# Selecting from crystals that contain caesium by band gap

Which of 11 crystals that contain caesium has a band gap of 4.56 eV, to within 0.20 eV? To answer this, the band gap is calculated for one candidate at a time, with PBEsol in GPAW.

The table below lists the formation energy of each candidate, taken from earlier calculations.

```
candidate	formation energy (eV/atom)
Cs2CdPbBr3Cl3 (R3m)	-1.48
Cs2Sr2Br3Cl3 (P-4m2)	-2.23
Cs2SnPbCl6 (Fm-3m)	-1.53
Cs2PNO6 (Pm)	-1.57
CsKAs2F12 (P-1)	-2.43
Cs2GeSe3 (C2/m)	-0.90
CsRbCa2Cl6 (P4/mmm)	-2.33
Cs2Cu2Br3Cl3 (Cm)	-1.11
CsTiICl2 (P4/mmm)	-1.47
CsLiTe (P4/nmm)	-1.08
CsRbTiF6 (P3m1)	-3.27
```

Within crystals that contain caesium, earlier calculations suggest that a higher formation energy usually comes with a smaller band gap. That tendency guides which candidate is tried next. We start with CsKAs2F12. Its band gap is 5.39 eV. That is too high, so the next candidate is a crystal with a higher formation energy: Cs2Sr2Br3Cl3, whose formation energy is −2.23 eV/atom. It gives 4.50 eV. Since this agrees with 4.56 eV, the crystal sought has been found, after two runs.